# A search of crystals that contain nickel for a target formation energy

This section shows how to search a set of 10 crystals that contain nickel for a formation energy of -0.072 eV/atom, within 0.010 eV/atom. The formation energy of each candidate is calculated in turn with LDA in SIESTA. We start from earlier calculations, which provide the mean nearest-neighbour distance of each candidate. The following table summarizes them.

| candidate | mean nearest-neighbour distance (Å) |
|---|---|
| Ni3AuSn2 (P6/mmm) | 2.55 |
| Ni2SeO (R-3m) | 2.17 |
| Ni3Sn4 (C2/m) | 2.55 |
| Al4Ni2CuAg (P4/mmm) | 2.51 |
| FeCo2Ni (P2/m) | 2.43 |
| CoNiRuSi6 (Imm2) | 2.31 |
| Al4Ni (R-3m) | 2.57 |
| FeNiPt2 (P2/m) | 2.60 |
| CoNiSiGe (Pmm2) | 2.33 |
| NiReP (Pnma) | 2.23 |

For crystals that contain nickel, earlier results suggest a simple rule: where the mean nearest-neighbour distance is larger, the formation energy is mostly higher as well. We let this rule guide the search.

A first calculation is made for NiReP. The result is -0.351 eV/atom.

Since the value is too low, the next candidate should have a larger mean nearest-neighbour distance. We take Al4Ni2CuAg (2.51 Å) and find -0.398 eV/atom.

This is a step in the wrong direction, although the rule of thumb suggested otherwise. The mean nearest-neighbour distance is clearly not all that counts, as the case of Al4Ni2CuAg shows. We are below the target, so we look for a larger mean nearest-neighbour distance. The choice falls on FeNiPt2, with 2.60 Å, which gives -0.077 eV/atom.

Its value matches the target of -0.072 eV/atom within the tolerance, so this crystal is the one we sought.